At what pressure does the minimum direct gap of K2Te (antifluorite) come to 2.64 eV, within a tolerance of 0.03 eV? Calculations with PBEsol in Quantum ESPRESSO are used to find out. For this question the available runs cover 0, 1.5, 3 and 4.5 GPa only.

The search begins at 0 GPa, where the result is 2.24 eV. The opening run sat at the end of the available range and fell short of the target. Only one direction is left to try, so 1.5 GPa follows, with a result of 2.48 eV. Taking a straight line through the previous two runs, the target falls at about 2.5 GPa, and the closest setting that can be used, 3 GPa, produces 2.66 eV. With this the result falls inside the tolerance, so no further runs are needed.